# Finding the share of Sr replaced by Ba that gives SrAlSiH (P3m1) the wanted lattice parameter c

The goal is a lattice parameter c of 4.9900 Å, within 0.0100 Å, for SrAlSiH (P3m1). The setting to adjust is the share of Sr replaced by Ba, and each run uses PBEsol in VASP 6.6.1. You may choose from 0, 33.3, 66.7 and 100 %, and no other settings are possible.

At 0 %, the first run gives 4.8055 Å. Since the starting setting was an extreme one and its result came out too low, the search can only move in one direction. Trying 33.3 % gives 4.9003 Å. A straight line through the last two runs reaches the target at about 65 %. The nearest available setting is 66.7 %, which gives 4.9899 Å. The target of 4.9900 Å is now met within the tolerance, and the search is complete.

All the runs from this section are collected in the following table, in the order they were carried out.

<table>
<tr><th>share replaced (%)</th><th>c (Å)</th></tr>
<tr><td>0</td><td>4.8055</td></tr>
<tr><td>33.3</td><td>4.9003</td></tr>
<tr><td>66.7</td><td>4.9899</td></tr>
</table>